Among 10 crystals that contain aluminium, I looked for one with a Young's modulus of 215.7 GPa, within 6.0 GPa. I calculated the Young's modulus with PET-OMAD-S in UPET 0.3.1, one candidate at a time.

Each candidate's formation energy is known from earlier calculations and is given in the following table.

| candidate | structure | formation energy (eV/atom) |
|---|---|---|
| AlGa2SbAs2 | Imm2 | −0.245 |
| AlInS3 | Cm | −0.793 |
| AlGa2Sb3 | P3m1 | −0.118 |
| Sc2AlGa3 | R-3m | −0.553 |
| ScAl3Ir4 | Im-3m | −0.953 |
| AlCu3 | Cu3Au type | −0.189 |
| AlGaCu2Te4 | I-4 | −0.250 |
| Al4GaIn2N7 | Imm2 | −0.883 |
| AlIn4As5 | Cm | −0.238 |
| Al2Ga2InAs5 | Cm | −0.328 |

For crystals that contain aluminium, the earlier data suggest a pattern: the formation energy and the Young's modulus mostly move in opposite directions. So when I needed a lower Young's modulus, I looked at candidates with a higher formation energy.

1. I started with Sc2AlGa3, whose Young's modulus came out as 140.2 GPa.
2. The result was below the target, so the next run was Al4GaIn2N7, with its lower formation energy of −0.883 eV/atom. It gave 219.1 GPa.

That matches the target of 215.7 GPa within the tolerance, which makes this crystal the one sought. The search took two runs.